# Matching a wanted elastic constant C44 within crystals that contain titanium

The target is an elastic constant C44 of 61.4 GPa, within 6.0 GPa, and the candidates are 15 crystals that contain titanium. Calculations with PBE in VASP are run for one candidate after another.

The table below lists the volume per atom of each candidate, taken from earlier calculations.

\begin{tabular}{lr}
\hline
candidate & volume per atom (Å³) \\
\hline
PbTiO3 (cubic perovskite) & 12.5 \\
HfTiPb2O6 (P4/mmm) & 13.5 \\
TiPbSO2 (P4/mmm) & 15.7 \\
Mg2ZrTiO6 (P4/mmm) & 12.6 \\
TiMoCS (P-6m2) & 12.7 \\
Mg4TiN4 (P-43m) & 12.6 \\
Sr2TiPbO6 (P4/mmm) & 14.0 \\
TiVC2 (P4/mmm) & 9.5 \\
SrTi2PbO6 (Fm-3m) & 12.4 \\
Ti2GaCuO6 (R3) & 10.5 \\
Ti4C3N (Pm-3m) & 10.0 \\
Hf2TiC3 (P-3m1) & 11.8 \\
TiAl2Ni (Heusler) & 14.2 \\
Sr2TiPbO6 (Fm-3m) & 13.9 \\
Sr2TiSnO6 (P4/mmm) & 13.1 \\
\hline
\end{tabular}

Among crystals that contain titanium, a larger volume per atom has mostly gone with a lower elastic constant C44 in earlier results. This trend guides the choice of candidates. The first candidate is TiMoCS, with a calculated elastic constant C44 of 73.0 GPa. The last result exceeds the target, so Sr2TiSnO6 is calculated next, with a larger volume per atom of 13.1 Å³. It gives 91.3 GPa. With Sr2TiSnO6, the result moved away from the target instead of toward it. The volume per atom is a useful guide but not a complete one, and the search continues. Because the value is too high, the search turns to Sr2TiPbO6 (Fm-3m), which has a larger volume per atom (13.9 Å³). The calculation gives 57.0 GPa. This crystal is the one that was looked for, so the search ends here.